**Controlling the mean nearest-neighbour distance of AlSb (zinc blende) through the biaxial strain in the (110) plane**

The question is at which biaxial strain in the (110) plane the mean nearest-neighbour distance of AlSb (zinc blende) reaches 2.631 Å, within 0.004 Å. Calculations with PBEsol in GPAW provide the answer. Only the settings -3, -1.5, 0, +1.5 and +3 % can be examined, as the runs are restricted to these values.

Starting at 0 %, the calculation gives 2.664 Å. Because stretching a crystal usually moves its atoms apart, a result that is too high points to the side of the range where -3 % lies, and the run at that setting gave 2.617 Å. A linear estimate based on the two most recent runs places the target near -2.1 %, so the next calculation is made at -1.5 %, the closest available setting. It yields 2.639 Å. The neighbouring settings -3 % and -1.5 % enclose the target of 2.631 Å, yet both results miss it by more than the tolerance. The best available choice is therefore -1.5 %, which gives 2.639 Å. A straight line between the two results meets the target near -2.0 %.